### Screening crystals of three elements for a target minimum direct gap

Task: find which of 10 crystals of three elements has a minimum direct gap of 1.50 eV, within 0.10 eV. Minimum direct gap calculated one candidate at a time with HSE06@PBE in GPAW 26.7.0. Crystal structures were relaxed with r2SCAN+rVV10 before these calculations.

Candidates with their known mean atomic mass:

| candidate | structure | mean atomic mass (u) |
|---|---|---|
| IrTe6I3 | R-3c | 134 |
| Ge2TeSe | Pmc2_1 | 88 |
| ZnPbS2 | P3m1 | 84 |
| PbPTe3 | R-3 | 124 |
| AlB3N4 | Imm2 | 14 |
| AlBN2 | C2/m | 16 |
| SnICl | Pnma | 94 |
| Zn3GeO4 | R3m | 42 |
| InB2N3 | Fmm2 | 30 |
| WMo3Se8 | Pmm2 | 92 |

Among crystals of three elements, those with a higher mean atomic mass have mostly had a smaller minimum direct gap in earlier results, so the search uses mean atomic mass as a guide.

First candidate: SnICl. Minimum direct gap: 3.12 eV. Above target, so higher mean atomic mass next: IrTe6I3, mean atomic mass 134 u, gives 1.29 eV. From the last two results, linearly, target at mean atomic mass ≈ 129 u. PbPTe3 comes closest with 124 u and gives 1.50 eV. That meets the target of 1.50 eV, so this crystal is the one looked for. Stopped after three runs.